The question is which of 10 films with (001) faces has an ionisation energy of 8.0 eV, within 0.1 eV. I calculate the ionisation energy with LDA in GPAW, one candidate at a time. For the structures, I rely on relaxations done with r2SCAN before the present calculations.

The table below lists the band gap of each candidate from earlier calculations.

| candidate | crystal structure | film | band gap (eV) |
|---|---|---|---|
| MgS(001) | rock salt | 15.5 Å | 2.59 |
| KSbS2(001) | C2/c | 14.6 Å | 1.25 |
| NaHS(001) | P2_1/m | 11.6 Å | 2.96 |
| Pb2TeSe(001) | C2/m | 21.8 Å | 0.50 |
| CdCl2(001) | Pnnm | 3.9 Å | 3.19 |
| CsClO4(001) | F-43m | 12.1 Å | 5.43 |
| SiGeO4(001) | P-42_1m | 16.7 Å | 1.01 |
| CdSb(001) | Pbca | 8.5 Å | 0.75 |
| SiO2(001) | rutile | 6.7 Å | 2.49 |
| BaWO4(001) | I4_1/a | 12.5 Å | 4.31 |

Among films with (001) faces, a larger band gap mostly goes with a higher ionisation energy, according to earlier results. That guides which candidate I try. For SiO2(001), the first candidate, the ionisation energy comes out at 7.1 eV. That is too low, so I take a crystal with a larger band gap next: CdCl2(001), whose band gap is 3.19 eV. It gives 8.0 eV. It falls within the tolerance, so this crystal is the one, found after two runs.